# Solution: choosing the pressure that gives Li2AuSn (F-43m) its wanted maximum zone-centre phonon frequency without LO shift

Question: which pressure gives Li2AuSn (F-43m) a maximum zone-centre phonon frequency without LO shift of 358.16 cm⁻¹, within 5.00 cm⁻¹? It is answered by runs with PBEsol in VASP. Runs can be done only at 0, 4, 8 and 16 GPa.

The first run, at 16 GPa, gives 428.42 cm⁻¹. Result of the first run: too high, at an extreme setting. That leaves the settings on one side only. Next: 4 GPa, which gives 371.57 cm⁻¹. Drawing a straight line through the last two results puts the target at about 1.2 GPa, so 0 GPa is run next and gives 345.22 cm⁻¹. The target of 358.16 cm⁻¹ lies between the results for 0 GPa and 4 GPa, which are neighbouring settings, but neither result is within the tolerance. The closest is 0 GPa, with 345.22 cm⁻¹. A straight line between the two results reaches the target at about 2.0 GPa.